## Debye temperature of crystals that contain indium: search for a set value

Question: which of the 13 crystals that contain indium has a Debye temperature of 225 K, within 10 K? The Debye temperature is calculated with PET-OMat-S in UPET 0.3.1, one candidate at a time.

Values of mean nearest-neighbour distance from earlier calculations are as follows.

```
candidate          mean nearest-neighbour distance (Å)
Li4InH4 (I4/m)                                   1.981
InAlSb2 (R3m)                                    2.740
Ga3InHg2Se8 (C2)                                 2.505
YSc2In2N5 (C2/m)                                 2.288
ScAl2InN4 (R3m)                                  2.150
VInSnC (P3m1)                                    2.158
Ga3In2As5 (C2)                                   2.531
TiAlInCu (P4mm)                                  2.688
Al2In2As3P (Pmm2)                                2.499
In8AsN7 (Fmm2)                                   2.214
InHgPSe (R3m)                                    2.569
In2Au2Bi (P3m1)                                  2.872
MnInGe (P4/nmm)                                  2.626
```

Trend for crystals that contain indium from earlier results: larger mean nearest-neighbour distance, mostly lower Debye temperature. The candidates are chosen accordingly.

Starting with Li4InH4, the Debye temperature comes out as 458 K. The result exceeds the target. Next: YSc2In2N5, whose mean nearest-neighbour distance is larger (2.288 Å). Result: 556 K. With YSc2In2N5, the result moved away from the target. The rule of thumb fails here, so mean nearest-neighbour distance is not the only factor. The search continues. Since the last result is too high, the next candidate has a larger mean nearest-neighbour distance: InAlSb2, at 2.740 Å, giving 219 K. This meets the target of 225 K, so the search ends with this crystal.